**Screening of crystals that contain indium by estimated Vickers hardness**

Target: estimated Vickers hardness of 4.95 GPa, within 0.10 GPa, among 10 crystals that contain indium. Method PBE, program VASP 6.6.1, one candidate per run.

For reference, the volume per atom of each candidate, known from previous calculations, is tabulated here.

| candidate | structure | volume per atom (Å³) |
|---|---|---|
| InAlSb2 | P-4m2 | 33.15 |
| AlGaIn2As3P | Pmm2 | 25.67 |
| In5Sb2As2P | R3m | 31.66 |
| In4Sb3P | Pmm2 | 33.76 |
| Al4InAs2P3 | R3m | 22.97 |
| AlInAs2 | P-4m2 | 26.35 |
| AlGaInAsP2 | Pmm2 | 23.50 |
| AlIn2P3 | I-4m2 | 24.39 |
| In4P3N | P-43m | 23.51 |
| AlIn4As5 | Cm | 28.41 |

The selection was guided by earlier results for crystals that contain indium, according to which those with a larger volume per atom mostly have a lower estimated Vickers hardness.

Starting with Al4InAs2P3, an estimated Vickers hardness of 6.07 GPa is obtained.

This is too high, so a crystal with a larger volume per atom is taken next: AlInAs2, with 26.35 Å³. It gives 4.78 GPa.

A straight line through the last two results puts the target at a volume per atom of about 25.90 Å³. Of those left, AlGaIn2As3P comes nearest (25.67 Å³) and gives 5.00 GPa.

The crystal sought is therefore this one. No further candidates were examined.